The goal is a density of 8.90 g/cm³ for NbW3Se8 (Pmm2), within 0.01 g/cm³. We look for the strain along [100] under uniaxial stress that gives it. The runs use PBE+D3(BJ) in VASP 6.6.1. There are runs at -3, -2, -1 and 0 %. Those are the only settings we can use.

The first run is at -1 %. It gives 8.84 g/cm³.
Right now we are too low. From physics, stretching a crystal usually lowers its density. So the next run should use -2 %. That run gives 8.90 g/cm³.
That is close enough to the target. The search took two runs.